Finding the biaxial strain in the (001) plane at which CsBr (rock salt) reaches a target density

Calculations with PBE+D4 in VASP 6.6.1 are used to locate the biaxial strain in the (001) plane at which CsBr (rock salt) has a density of 3.84 g/cm³, within 0.02 g/cm³. Calculations are available only at -4.5, -3, -1.5 and 0 %.

The search starts at 0 %, where the result is 3.63 g/cm³. So far the value is too low. It is known that stretching a crystal usually lowers its density. The next run accordingly used −3 % and obtained 3.83 g/cm³. The search ends at −3 % with a value of 3.83 g/cm³, which lies within the tolerance.